The surface energy of films that contain cadmium: selecting a candidate with a desired value

The search covers 13 films that contain cadmium, of which one with a surface energy of 0.911 J/m², to within 0.010 J/m², is required. Each candidate is calculated individually with Stillinger-Weber in LAMMPS. The candidates, together with their mean nearest-neighbour distances from earlier calculations, are listed below.

| candidate | crystal structure | film | mean nearest-neighbour distance (Å) |
|---|---|---|---|
| Cd5TeSe2S2(100) | Imm2 | 8.6 Å | 2.584 |
| CdHg4S5(11-20) | R3m | 8.3 Å | 2.533 |
| Zn2CdS3(110) | Cmc2_1 | 11.7 Å | 2.377 |
| Cd2SeS(100) | Pmn2_1 | 8.4 Å | 2.550 |
| Cd6TeSe2S3(10-10) | P31m | 19.5 Å | 2.564 |
| Zn4CdTeSe4(11-20) | R3m | 8.2 Å | 2.495 |
| Zn2CdHg3Se3S3(10-10) | P31m | 6.2 Å | 2.455 |
| Zn2CdSeS2(100) | Imm2 | 7.9 Å | 2.395 |
| CdS(10-10) | wurtzite | 18.1 Å | 2.526 |
| ZnCd2SeS2(010) | Cm | 8.0 Å | 2.438 |
| ZnCdSe2(11-20) | P3m1 | 10.5 Å | 2.493 |
| ZnCdTeSe(11-20) | R3m | 8.8 Å | 2.547 |
| CdZnS2(11-20) | R3m | 8.0 Å | 2.386 |

Previous results for films that contain cadmium indicate that the surface energy is mostly lower where the mean nearest-neighbour distance is larger. This relation informs the selection. For Zn2CdHg3Se3S3(10-10), the first candidate, the calculation yields 0.779 J/m². To raise the result, the search moves to a smaller mean nearest-neighbour distance, selecting Zn2CdS3(110) (2.377 Å). The value obtained is 1.063 J/m². On a linear estimate, the target should be met at a mean nearest-neighbour distance near 2.419 Å. ZnCd2SeS2(010), with a mean nearest-neighbour distance of 2.438 Å, is the nearest of the remaining crystals and gives 0.918 J/m². Accordingly, this is the crystal that was looked for, and no further candidates need be examined.